# Target volume per atom of Co2NiPdO4 (P2/m) reached through the biaxial strain in the (100) plane

Calculations with PBE in VASP 6.6.1 are used to find the biaxial strain in the (100) plane at which Co2NiPdO4 (P2/m) has a volume per atom of 10.05 Å³, to within 0.01 Å³. No settings other than -2.25, -1.5, -0.75 and 0 % were considered in the runs.

Starting at 0 %, a value of 10.13 Å³ is obtained.

It is known that stretching a crystal usually gives it more volume. As the current value is too high, -0.75 % is run next and gives 10.05 Å³.

This result lies within the tolerance, so no further runs are made.